The search covers 10 crystals of space group P2/m that contain nitrogen, of which one with a maximum zone-centre phonon frequency without LO shift of 1710 cm⁻¹, to within 5 cm⁻¹, is required. Each candidate is calculated individually with MACE-MPA-0 in MACE. The table below gives the mean atomic mass of every candidate, which is known in advance.

```
candidate  mean atomic mass (u)
Sc5InN6                      35
Y6ScBN8                      44
Y6ScGaN8                     48
TiCr2MoN4                    38
GaInB2N4                     33
HfTiNb2N4                    59
Y6ScAlN8                     45
Ta2W2CN                     126
Y6ScInN8                     50
HfMo3N4                      65
```

Among crystals of space group P2/m that contain nitrogen, a higher mean atomic mass has in earlier results mostly gone together with a lower maximum zone-centre phonon frequency without LO shift. The search draws on this tendency.

The search begins with Y6ScInN8, whose maximum zone-centre phonon frequency without LO shift is calculated to be 559 cm⁻¹.

Since the value falls short of the target, the next candidate should have a lower mean atomic mass. The choice falls on GaInB2N4 (33 u), which gives 1711 cm⁻¹.

The result matches the target of 1710 cm⁻¹, so this crystal is the one sought.